The task is to find the pressure at which the minimum direct gap of SnS2 (P6_3mc) reaches 1.33 eV, within 0.01 eV. This is determined by calculations with LDA in PySCF. Geometry relaxation had been carried out with r2SCAN+D3(BJ) and was not repeated here. Runs are limited to 0, 2, 4, 6 and 8 GPa.

A first calculation at 8 GPa yields 1.19 eV.
The first run used a setting at one end of the range, and its result was too low. Only settings on one side of it remain, so 6 GPa is run next. It gives 1.23 eV.
The result moved toward the target without reaching it, so the setting is taken further to 4 GPa, giving 1.27 eV.
Direction correct, step insufficient. The next run at 0 GPa gives 1.44 eV.
A straight line through the last two points meets the target at about 2.6 GPa, so the next run is at 2 GPa, the nearest available setting. It gives 1.34 eV.
The deviation from the target is within the tolerance, which ends the search.